Task: find the pressure at which HfWN2 (P-6m2) has a lattice parameter a of 2.9342 Å (tolerance 0.0010 Å). Method: r2SCAN, in VASP. Restriction: the setting is limited to 0, 2, 4 and 8 GPa.

First run, at 0 GPa: 2.9448 Å. It is known that pressure usually shortens the lattice parameters. With the value too high, the search moves to 4 GPa, which gives 2.9338 Å. This is close enough to the target, and the search ends here after two runs.